### A step-by-step screen of crystals that contain cadmium for a wanted formation energy

Our question is which of 16 crystals that contain cadmium has a formation energy of −0.502 eV/atom, allowing a tolerance of 0.040 eV/atom. We calculate the formation energy with revPBE+D3(BJ) in CP2K, one candidate after another.

For each candidate we also know the volume per atom from previous calculations. These values are collected in the following table.

| candidate | volume per atom (Å³) |
|---|---|
| Cd4Se3S (P-43m) | 27.47 |
| CdPbTeSe (P3m1) | 35.59 |
| Cd2As2O7 (C2/m) | 14.19 |
| Zn4CdSe4S (Imm2) | 22.84 |
| CdS (NiAs type) | 19.97 |
| Cd3Hg2SeS4 (R3m) | 25.96 |
| CdHgTeSe (P3m1) | 31.50 |
| MgZnCd2Te4 (I-4) | 32.20 |
| Cd4Te3Se (P-43m) | 32.64 |
| MgCdTe2 (I-42d) | 33.55 |
| CdS (wurtzite) | 24.97 |
| Zn3CdF8 (C2/m) | 13.03 |
| Zn5CdSeS5 (P3m1) | 20.61 |
| Cd5Hg3Se4S4 (R3m) | 27.06 |
| Zn3CdO4 (Pm) | 13.20 |
| Zn2Cd3SeS4 (R3m) | 23.17 |

We can let earlier results guide the search. Among crystals that contain cadmium, those with a larger volume per atom have mostly also shown a higher formation energy.

Our first choice is Cd2As2O7. Its formation energy turns out to be −0.984 eV/atom. To bring the value up toward the target, we pick a crystal with a larger volume per atom, namely Zn4CdSe4S with 22.84 Å³. It yields −0.657 eV/atom. From a linear estimate based on the last two results, the target lies at a volume per atom of about 26.94 Å³. Among those left, Cd5Hg3Se4S4 is nearest (27.06 Å³) and gives −0.433 eV/atom. A linear estimate from the last two results gives a volume per atom of about 25.76 Å³. The closest remaining candidate is Cd3Hg2SeS4, at 25.96 Å³. The result is −0.495 eV/atom. Since this result falls within the tolerance, we have found the crystal that matches −0.502 eV/atom, after four runs.